**The pressure required for a given lattice parameter a of CsNaPb2Br6 (P4/mmm)**

The question considered here is at which pressure the lattice parameter a of CsNaPb2Br6 (P4/mmm) reaches 5.69 Å, to within 0.01 Å. It is answered by calculations with PBEsol in Quantum ESPRESSO 7.5. It should be understood that results can be obtained solely at 0, 1, 2 and 3 GPa.

Starting at 0 GPa, one obtains 5.86 Å.

The value obtained so far is too high. Since pressure usually shortens the lattice parameters, the next run is made at 2 GPa, which gives 5.69 Å.

The result is thus close enough to the target, and the search is complete after two runs.